Here is the question. At which strain along [001] under uniaxial stress does the transverse strain of Sn5Te4S (I4/mmm) reach −0.10 %, within 0.01 %? We answer it with PBE calculations in VASP 6.6.1. There are runs at -1.5, -0.75, +0.75 and +1.5 %. Those are the only settings we can use.

At +0.75 %, the first run gives −0.05 %.

The value came out too high. What we know is that a crystal that is stretched in one direction usually shrinks across it. So +1.5 % is the sensible next step. It gives −0.10 %. This is close enough to −0.10 %. We are done, after two runs.